### Finding the pressure that gives ZnBeS2 (P-4m2) a target basal-plane lattice thermal conductivity at 300 K

We look for the pressure that brings the basal-plane lattice thermal conductivity at 300 K of ZnBeS2 (P-4m2) to 34.37 W/(m K), allowing a deviation of 0.50 W/(m K). Each run uses PET-OMat-S in UPET 0.3.1. Runs are possible at 0, 1.5, 3 and 6 GPa and at no other setting.

The first run, at 0 GPa, gives 26.92 W/(m K). Next comes 1.5 GPa, which gives 30.07 W/(m K). It is chosen because the first run, made at the extreme setting, gave a value that was too low, so only settings on the opposite side are left to try.

From a straight line through the two latest points, the target should be near 3.5 GPa. At 3 GPa, the nearest possible setting, we get 32.88 W/(m K). Since the last step helped but fell short, the next run goes further, to 6 GPa, and gives 35.57 W/(m K). Between the neighbouring settings 3 GPa and 6 GPa the result passes the target of 34.37 W/(m K), but neither of them lands within the tolerance. Of the two, 6 GPa comes closest, giving 35.57 W/(m K). Drawing a straight line between the two results, the target would be reached at about 4.7 GPa.